### Search over pressure for a wanted lattice parameter a of CsOs2O6 (Fd-3m)

Which pressure gives CsOs2O6 (Fd-3m) a lattice parameter a of 10.086 Å within 0.010 Å? Runs with r2SCAN in the unnamed plane-wave code answer this. The available settings are limited to 0, 3, 6, 9 and 12 GPa.

First run at 9 GPa gives 9.969 Å.

It is known that pressure usually shortens the lattice parameters. With the value too low, this favours 3 GPa, which gives 10.086 Å.

The search is complete after two runs, as this result lies within tolerance.